This entry searches 15 films with (11-20) faces for one with a surface energy of 0.655 J/m², within 0.070 J/m². Candidates are calculated one by one with PET-OMAD-S in UPET 0.3.1. Mean nearest-neighbour distance for each candidate, from earlier calculations:

\begin{tabular}{lrrr}
\hline
candidate & crystal structure & film & mean nearest-neighbour distance (Å) \\
\hline
MgCd3Te2S2(11-20) & R3m & 4.3 Å & 2.5427 \\
SnPb4Te4Se(11-20) & R3m & 6.8 Å & 2.9086 \\
PdPtTe2(11-20) & R3m & 4.0 Å & 2.5396 \\
Y2C(11-20) & R-3m & 7.2 Å & 2.2529 \\
Si2Ge3C(11-20) & P3m1 & 7.4 Å & 2.1442 \\
CdPbSeS(11-20) & R3m & 8.1 Å & 2.5987 \\
ZrTaC2(11-20) & R-3m & 4.8 Å & 2.1751 \\
WMoN2(11-20) & P-6m2 & 8.5 Å & 2.0962 \\
Mg3ZnO4(11-20) & R-3m & 6.0 Å & 2.0015 \\
CuAg(11-20) & R-3m & 6.9 Å & 2.5653 \\
ScAlN2(11-20) & R3m & 11.5 Å & 1.9188 \\
ZnCd3HgTe5(11-20) & R3m & 6.9 Å & 2.7211 \\
GaInAsN(11-20) & P3m1 & 5.6 Å & 2.0727 \\
ZnCdHgTe3(11-20) & P3m1 & 9.0 Å & 2.6854 \\
MgTe(11-20) & wurtzite & 4.6 Å & 2.7305 \\
\hline
\end{tabular}

For films with (11-20) faces, earlier results indicate that the surface energy is mostly lower where the mean nearest-neighbour distance is larger. The search uses this to decide which candidate to try.

Starting with Si2Ge3C(11-20) gives a surface energy of 0.952 J/m². Too high. Next is a crystal with a larger mean nearest-neighbour distance, Y2C(11-20) at 2.2529 Å. Result: 1.080 J/m². The rule of thumb fails for Y2C(11-20). Its result lies further from the target. Other things than the mean nearest-neighbour distance matter too. Search continues. Since the result is above target, PdPtTe2(11-20) is chosen for its larger mean nearest-neighbour distance of 2.5396 Å. It gives 0.640 J/m². This is the one that was looked for, with the target of 0.655 J/m² met.